The aim is to find the strain along [110] under uniaxial stress for which AlAsSe2S2 (P-4) has a uniaxial stress of -0.08 GPa, with a tolerance of 0.01 GPa. Each run is a calculation with PET-OMat-S+D3(BJ) in UPET. Keep in mind that runs exist for -2, -1, +1 and +2 % only.

We start at -2 %, which gives -0.15 GPa.
We know that more stretching needs more tensile stress. With the value too low, the next run uses -1 % and gives -0.08 GPa.
That is close enough to the target of -0.08 GPa, and the search ends after two runs.